The question addressed here is what biaxial strain in the (0001) plane gives Hf2P (P-62m) an in-plane stress of 4.912 GPa, allowing a deviation of 0.400 GPa. It is answered by calculations with r2SCAN in VASP 6.6.1. Results can be obtained at -3, -1.5, +1.5 and +3 %, but not at intermediate or further settings.

The value obtained at −3 %, the starting point, is −9.733 GPa. So far the value is too low. It is known that more stretching needs more tensile stress. The search therefore continues with +1.5 %, and the result is 3.868 GPa. The previous step approached the target without reaching it. A run further along, at +3 %, gives 4.941 GPa. As this lies within the tolerance around the target value, 4.912 GPa, the search stops here after three runs.